Searching crystals that contain silver for a target mean nearest-neighbour distance

Target: a mean nearest-neighbour distance of 2.75 Å, within 0.04 Å. The candidates are 15 crystals that contain silver. Their mean nearest-neighbour distance is calculated one by one with SevenNet-l3i5 in SevenNet.

The mean atomic mass of every candidate is already known. It is listed below.

```
candidate      structure  mean atomic mass (u)
Y6ZnAg             P-6m2                  88.3
Ag2SiSe3          Cmc2_1                  80.1
NaAg2        cubic Laves                  79.6
Al3Ag               Cmmm                  47.2
AlGaAg2O4           C2/m                  47.1
BaAg2GeSeS3           Cm                  75.1
AlGaAg2Se4          Aem2                  78.5
GaAg2              P-62m                  95.2
CoCuAgPd            P3m1                  84.2
Sr2AgO4           I4/mmm                  49.6
AgPt              P4/mmm                 151.5
Co3CuAg2Ir6           Pm                 134.1
Ti3Ag5              Amm2                  85.4
AlCuAg2            I-4m2                  76.6
Ta3AgO8             Pmmn                  64.9
```

Earlier results for crystals that contain silver show a trend. Those with a higher mean atomic mass mostly have a larger mean nearest-neighbour distance. This guides the choice. The rule applies only to crystals that contain silver.

The opening candidate is BaAg2GeSeS3, with a result of 2.48 Å.

This lies below the target. The search moves to a higher mean atomic mass. The candidate is GaAg2 (95.2 u), and it gives 2.75 Å.

This crystal is the one sought. The search ends.